This search goes through 13 crystals that contain boron looking for a band gap of 1.74 eV within 0.20 eV. The band gap of each candidate comes from a separate HSE06@PBE calculation in GPAW. Structure relaxation was done in an earlier step, using PBEsol. For every candidate the mean atomic mass is known in advance, as shown here.

```
candidate	structure	mean atomic mass (u)
AlB3N4	Pm	14.43
BN	zinc blende	12.41
B6Bi	R-3m	39.12
Al3GaB2As6	P31m	51.82
GaB2Sb2As	Imm2	68.30
Al3B3PN5	Cm	17.87
Al3GaB2P6	P31m	29.84
AlBAsN	R3m	31.68
AlBSbP	P3m1	47.63
GaBN2	P3m1	27.14
Ba2HgB2O6	R-3m	53.90
AlGaB2As4	P-42m	52.25
Al5BN6	R3	19.15
```

Earlier results for crystals that contain boron show that those with a higher mean atomic mass mostly have a smaller band gap. This guides which candidate to try next. We start with B6Bi, which gives 1.48 eV. Since we fell short, the next choice is AlBAsN, with a lower mean atomic mass of 31.68 u. Its result is 0.96 eV. The rule of thumb did not hold for AlBAsN, whose result moved away from the target. So mean atomic mass alone does not decide it. We need to go up, so we try GaBN2, whose mean atomic mass of 27.14 u is lower. The calculation gives 4.81 eV. Going by a straight line through the last two points, the target should sit at a mean atomic mass of about 30.76 u. The best match still available is Al3GaB2P6, with 29.84 u. Its result is 1.68 eV. This is the crystal we were looking for, and the search ends here.